For SiGe3Sn2 (P3m1) I look for the biaxial strain in the (0001) plane that brings the strain normal to the plane to -0.7 % within 0.1 %. The runs are PET-OMAD-S calculations done in UPET. Calculations can be done at -1.5, -0.75, +0.75 and +1.5 % and at no other settings.

The first run, at -1.5 %, gives 0.8 %. I next try +0.75 %, because the current value is too high and a crystal that is stretched in a plane usually gets thinner across it. The run gives -0.4 %. The linear estimate through the last two points is +1.31 %. Taking the nearest available setting, +1.5 %, I obtain -0.7 %. The result falls inside the tolerance, and I stop the search at this point.

The following table collects the runs I have described, kept in the order I ran them.

```
strain (%),normal strain (%)
-1.5,0.8
0.75,-0.4
1.5,-0.7
```